Among 8 crystals of space group Fmm2, we seek one with a band gap of 0.8 eV ± 0.1 eV, computing candidates in turn with HSE06 using VASP 6.6.1.

Already known for all candidates is the mean atomic mass, shown below.

```
candidate     mean atomic mass (u)
Na2HgSnTe2S2                    86
CdCu2SnSe2S2                    73
Na4PC4N3                        18
Ag2HgGeSe2S2                    89
Ca2Ti2S3O3                      32
MgAg2GeSe2S2                    67
CdAg2GeSe2S2                    78
ZnAg2GeSe2S2                    72
```

For crystals of space group Fmm2, earlier results link a higher mean atomic mass mostly to a smaller band gap. This guides the selection. The first candidate, Ca2Ti2S3O3, gives 1.6 eV. The result exceeds the target. Next is MgAg2GeSe2S2, with a higher mean atomic mass of 67 u, which yields 1.5 eV. The value is too high. CdAg2GeSe2S2, with a higher mean atomic mass (78 u), gives 1.2 eV. Too high. A higher mean atomic mass is needed, so Na2HgSnTe2S2 (mean atomic mass 86 u) is calculated, giving 0.7 eV. This is the crystal sought, found after four runs.